**How the strain along [111] under uniaxial stress must be set to reach the wanted minimum direct gap in GaN (zinc blende)**

Problem: at which strain along [111] under uniaxial stress does the minimum direct gap of GaN (zinc blende) reach 1.477 eV, to within 0.010 eV? This is answered by calculations with PBE in FLEUR MaX-R8.1. The available settings are 0, +0.75, +1.5 and +2.25 %. Runs cannot be performed anywhere else.

The first run, at 0 %, gives 1.555 eV.

The first run, at the outermost setting, gave a value that is too high. With that, the search can only move in one direction. Next comes +1.5 %, with a result of 1.447 eV.

A linear estimate from the last two runs puts the target near +1.08 %. We take the closest setting, +0.75 %, and obtain 1.503 eV.

The search ends without a match. Settings +0.75 % and +1.5 % sit next to each other and bracket 1.477 eV, but both miss the tolerance. Of the two, +0.75 % comes closest with 1.503 eV. Interpolating linearly gives an estimate of about +1.10 % for the target.